The question addressed here is which share of In replaced by Ga brings the maximum zone-centre vibration frequency of InSb (zinc blende) to 169.9 cm⁻¹, to within 2.0 cm⁻¹, and it is answered by a series of PBEsol calculations with VASP 6.6.1. Within the present set of calculations, the setting can take only the values 0, 25, 50, 75 and 100 %, and values in between are not accessible.

At 75 %, the starting point of the search, the result is 207.1 cm⁻¹. Because the value is too high and the direction of the change is not yet known, a second calculation is carried out at 50 %, giving 200.1 cm⁻¹. Moving on in the same direction, as the last step did not go far enough, we calculate at 25 % and obtain 193.1 cm⁻¹. The last step went in the right direction but not far enough, so we continue further to 0 %, which gives 171.2 cm⁻¹. Since this falls inside the tolerance, the search ends, after four runs in total.